This search targets an effective hole mass of 1.13 mₑ (within 0.05 mₑ) among 10 crystals of three elements. I calculate candidates one by one with rev-vdW-DF2 in CP2K 2026.2. For the crystal structures, I relied on a prior relaxation performed with PBE.

Earlier calculations give the band gap for each candidate, as summarised below.

| candidate | band gap (eV) |
|---|---|
| ScBN2 (P3m1) | 2.026 |
| Si4GeC5 (R3m) | 1.763 |
| Ge3SnO8 (C2/m) | 0.914 |
| ScBN2 (Pna2_1) | 1.781 |
| KPS3 (C2/m) | 1.779 |
| Lu2Si2O7 (C2/m) | 4.624 |
| AgAuSe (Cmme) | 1.338 |
| Zn4TeSe3 (P-43m) | 0.799 |
| HfSn3O8 (Pmmm) | 1.346 |
| InPS3 (Immm) | 1.444 |

Since earlier results for crystals of three elements mostly pair a larger band gap with a larger effective hole mass, I use the band gap to pick which candidate to try.

1. The first candidate is Zn4TeSe3, for which I obtain 0.17 mₑ.
2. Too low. A crystal with a larger band gap comes next, namely ScBN2 (P3m1) at 2.026 eV, which gives 1.12 mₑ.

This crystal matches the target of 1.13 mₑ within the tolerance, so it is the one I was looking for. The search took two runs.